Which of 11 crystals of space group P4mm has a shear modulus of 71 GPa, within 1 GPa? We calculate the shear modulus one candidate at a time with MEAM in LAMMPS. From earlier calculations, the candidates have the following values of volume per atom.

| candidate | volume per atom (Å³) |
|---|---|
| FeCoNi2 | 11.23 |
| Fe3Co3Ni4 | 11.32 |
| Mn3Co3Ni4 | 11.38 |
| MnCo2Ni | 11.25 |
| MnFeNi2 | 11.56 |
| CrFeNi2 | 11.47 |
| MnFe2Co | 11.64 |
| Ti5Co11 | 11.96 |
| NiPd | 13.01 |
| MnFeCo3Ni3 | 11.23 |
| Fe4CoNi3 | 11.45 |

For crystals of space group P4mm, earlier results suggest that the shear modulus is mostly lower where the volume per atom is larger, and the search follows this trend.

MnFeNi2 comes first, and its shear modulus is 60 GPa. The result is below the target. Next is FeCoNi2, with a smaller volume per atom of 11.23 Å³, giving 74 GPa. By a linear estimate the target lies at a volume per atom of about 11.30 Å³. Fe3Co3Ni4 (11.32 Å³) is the nearest candidate left and gives 78 GPa. Against expectation, Fe3Co3Ni4 moved the result away from the target. The volume per atom is clearly only part of the picture, and we continue. To bring the value down, the search moves to a larger volume per atom and takes CrFeNi2 (11.47 Å³), which gives 59 GPa. The last two results point, on a straight line, to a volume per atom of about 11.38 Å³. The nearest remaining crystal is Mn3Co3Ni4, with 11.38 Å³, giving 71 GPa. With this result the crystal meets the target of 71 GPa, and we stop after five runs.